My aim was a crystal with a minimum direct gap of 0.98 eV, within 0.03 eV, chosen from 11 crystals that contain selenium. I calculated each candidate's minimum direct gap in turn with r2SCAN+D3(BJ) in GPAW 26.7.0. I used crystal structures that had already been relaxed with PBEsol.

Each candidate's mean atomic mass was available before the search:

```
candidate   structure  mean atomic mass (u)
MgCdSeS           R3m                    62
Cd2TeSe         P-4m2                   108
Mg3TeSe2        P-3m1                    60
Zn3Cd3Se5S       P3m1                    80
ZnCd2SeS2       I-4m2                    72
BaSe2          I4/mmm                    98
Cs2Se3         Cmc2_1                   101
CdHgSeS          P3m1                   106
Zn2Cd2SeS3       P3m1                    66
CdPbSeS           R3m                   108
Mg2HgSeS2        P3m1                    65
```

Earlier results for crystals that contain selenium show that those with a higher mean atomic mass mostly have a smaller minimum direct gap, and I used this to guide my choice.

The search opens with Zn2Cd2SeS3, whose minimum direct gap turns out to be 1.31 eV. The result is above the target, so I picked Zn3Cd3Se5S, whose mean atomic mass is higher at 80 u. It gives 1.36 eV. The rule of thumb failed for Zn3Cd3Se5S, whose result moved away from the target. So the mean atomic mass is only part of the picture, and I continued. Since the value is too high, I chose BaSe2, with a mean atomic mass of 98 u, which is higher. The result is 1.40 eV. Against the rule of thumb, the result for BaSe2 drifted away from the target. The mean atomic mass alone does not decide, and I went on. Since the value is too high, I chose Cd2TeSe, with a mean atomic mass of 108 u, which is higher. The result is 0.97 eV. This is the crystal I was looking for, and the search ends after four runs.